This search looks for the strain along [001] under uniaxial stress giving TiSi (Cmmm) a maximum zone-centre phonon frequency without LO shift of 357 cm⁻¹, with a tolerance of 1 cm⁻¹. Each run is an LDA calculation in CP2K. Only -0.8, 0, +0.8 and +1.6 % are on offer as run settings.

First run at 0 %: 370 cm⁻¹. As the value is too high and a single run gives no direction, the next run is at -0.8 %. It comes out at 376 cm⁻¹. By a linear estimate the target sits at about +1.73 %, so the next run is at the nearest available setting, +1.6 %. Result: 358 cm⁻¹. Inside the tolerance, so no further runs are needed. Three runs in all.